Adjusting the energy above the undeformed crystal of HfN (rock salt) by shear strain ε_xy

This section follows a search for the shear strain ε_xy at which the energy above the undeformed crystal of HfN (rock salt) equals 7.0 meV/atom within 0.4 meV/atom, using PBEsol in the unnamed plane-wave code. It is worth keeping in mind that the runs are limited to a fixed set of settings, namely +0.29, +0.57, +0.86, +1.14, +1.43, +1.71 and +2 %.

A first calculation at +0.57 % yields 0.6 meV/atom. Our current result is too low. We know from physics that the energy rises as the crystal is deformed further. This points to +1.14 % as the next setting, and the calculation gives 2.3 meV/atom.

We continue in the same direction to +1.43 %, since the last step did not go far enough, and obtain 3.6 meV/atom. The change was in the right direction, yet too small. Going further, to +2 %, gives 7.1 meV/atom. This meets the target. The setting sought is +2 %, with 7.1 meV/atom, found after four runs.